For MoB (Cmcm), the volume per atom is to be brought to 10.85 Å³, within 0.03 Å³, by varying the biaxial strain in the (100) plane. Calculations with r2SCAN in VASP 6.6.1 supply the values. No setting other than 0, +1.2, +2.4 and +3.6 % is available for a run.

The first run, at 0 %, gives 10.33 Å³. The current result is too low, and stretching a crystal usually gives it more volume. This points to +1.2 % as the next setting. The run there gives 10.49 Å³. A straight line through the last two runs reaches the target at about +3.9 %. The nearest available setting is +3.6 %, which gives 10.84 Å³. The target was 10.85 Å³. This result is within the tolerance, so no further run is needed.